This search targets a density of 8.013 g/cm³, within 0.030 g/cm³, for NbWAsP3 (Cm). The variable is the pressure, and PBEsol calculations in CP2K 2026.2 supply each value. Only the settings 0, 4, 8 and 16 GPa enter the calculations, so the answer must come from among them.

The search starts at 0 GPa, where the result is 7.823 g/cm³. The current result is too low, and pressure raises the density. The next run therefore uses 4 GPa and yields 8.001 g/cm³. The value now falls within the tolerance, which ends the search after two runs.